## Sc3Al3Ga5BN12 (P31m): search over share of Ga replaced by In for a target lattice parameter a

Task: find the share of Ga replaced by In at which the lattice parameter a of Sc3Al3Ga5BN12 (P31m) reached 5.5108 Å, within 0.0100 Å. Calculations were run with r2SCAN+D3(BJ)-ATM in the unnamed code. Only the settings 0, 40, 60, 80 and 100 % were available for runs.

The series began at 100 %, with a result of 5.7757 Å. The result of the first run, made at an end of the range of settings, was too high. That left only the settings on one side. 80 % was tried next and gave 5.7231 Å. Still short of the target after a step in the right direction, so the setting was moved on to 60 %. Result: 5.6632 Å. From a straight line through the last two points, the target lay at about 9 %. At 0 %, the nearest available setting, the result was 5.5059 Å. The result lay within the tolerance, so the search stopped there.

Each run described above is listed here in the order it was done.

\begin{tabular}{lr}
\hline
share replaced (\%) & a (Å) \\
\hline
100 & 5.7757 \\
80 & 5.7231 \\
60 & 5.6632 \\
0 & 5.5059 \\
\hline
\end{tabular}